Finding the share of As replaced by P that gives ZnInAsTe (R3m) the wanted density

The goal is a density of 5.631 g/cm³ for ZnInAsTe (R3m), within 0.020 g/cm³. We change the share of As replaced by P and calculate the density with HISS, using the unnamed code. You can run the calculation at 0, 33.3, 66.7 and 100 %, but at no other setting.

We start at 33.3 %. The result is 5.513 g/cm³.

The value is too low. We do not yet know the direction. A second run at 0 % gives 5.629 g/cm³.

This lies within the tolerance. The search took two runs.